The question is which of 12 crystals of four elements has a formation energy of -2.808 eV/atom, within 0.100 eV/atom. The formation energy is calculated with MACE-MPA-0+D3(BJ) in MACE 0.3.16, one candidate at a time. Input data: the volume per atom of each candidate, from earlier calculations.

| candidate | structure | volume per atom (Å³) |
|---|---|---|
| CsPH2O4 | P2_1/m | 14.683 |
| Mg2ZrGeO6 | Pmm2 | 12.981 |
| MgSc2SiO6 | P-6m2 | 10.685 |
| RbBH8O7 | P-1 | 10.236 |
| Al2InSbAs2 | Imm2 | 26.129 |
| Zr3TiSe2O6 | Pm | 15.089 |
| YNbSi2O8 | I-4m2 | 11.346 |
| Al2Ga3As4P | R3m | 22.302 |
| CdBiBrO2 | P2_1/m | 20.074 |
| Sr2HfSnO6 | P4/m | 13.559 |
| CsZr2BiO6 | P4/mmm | 14.808 |
| Ba2HfTiO6 | Pmm2 | 13.908 |

Earlier results for crystals of four elements show a trend. Those with a larger volume per atom mostly have a higher formation energy. This guides the choice of candidates. First, Ba2HfTiO6 is tried. Its formation energy is -3.464 eV/atom. Too low. The next pick is Zr3TiSe2O6, whose volume per atom is larger, at 15.089 Å³. It gives -2.755 eV/atom. Its value meets the target of -2.808 eV/atom within the tolerance. The search stops with this crystal.